**Finding the pressure that gives SrF2 (fluorite) a set density**

Question: at which pressure does the density of SrF2 (fluorite) reach 4.42 g/cm³, within 0.02 g/cm³? Answered with PBE+D4 calculations in VASP. Only the settings 0, 2, 4, 6 and 8 GPa are open for runs.

At 2 GPa the calculation gives 4.32 g/cm³.

Current value: too low. It is known that pressure raises the density. This points to 4 GPa as the next setting, and it gives 4.42 g/cm³. This is within the tolerance, so the search ends.